### Search over pressure for a set mean nearest-neighbour distance in TaNb4CN4 (Amm2)

At what pressure does the mean nearest-neighbour distance of TaNb4CN4 (Amm2) reach 2.2149 Å, within 0.0010 Å? Calculations with PET-OMat-S in UPET 0.3.1 answer this. Runs are available only at 0, 4, 8 and 12 GPa.

At 0 GPa, the first result is 2.2401 Å. The last result was too high. The choice of the next setting follows from the fact that pressure usually brings the atoms closer together. That setting is 4 GPa. It yields 2.2313 Å.

By a straight line through the last two results, the target lies at about 11.5 GPa. 12 GPa is the nearest setting that can be used. It gives 2.2149 Å. That is within the allowed distance from 2.2149 Å. The search is complete.